Calculations with Stillinger-Weber in LAMMPS 22 Jul 2025, one candidate at a time, look for an elastic constant C44 of 15.8 GPa within 0.5 GPa among 11 crystals of space group P3m1 that contain selenium.

Each candidate's volume per atom is already known from earlier calculations:

| candidate | volume per atom (Å³) |
|---|---|
| Cd6Se5S | 27.191 |
| Cd2TeSe | 30.730 |
| CdHg3Se2S2 | 26.464 |
| Cd6SeS5 | 25.293 |
| Hg6Se5S | 27.603 |
| Zn4Hg4SeS7 | 22.784 |
| Cd5HgTe4Se2 | 31.846 |
| Zn5HgSe3S3 | 22.254 |
| CdHg2Te2Se | 31.866 |
| Zn6Se5S | 22.299 |
| Zn5CdTe5Se | 28.215 |

For crystals of space group P3m1 that contain selenium, earlier results link a larger volume per atom mostly to a lower elastic constant C44. The choice of candidates follows this.

Starting with CdHg3Se2S2: elastic constant C44 21.8 GPa.

Above the target, so a larger volume per atom is tried next. Cd2TeSe, at 30.730 Å³, gives 22.5 GPa.

The result for Cd2TeSe runs against the rule of thumb, showing that more than volume per atom matters. The search continues. Next, CdHg2Te2Se, picked for its larger volume per atom of 31.866 Å³ because the last value was too high. It returns 15.7 GPa.

Close enough to 15.8 GPa, so this is the crystal sought.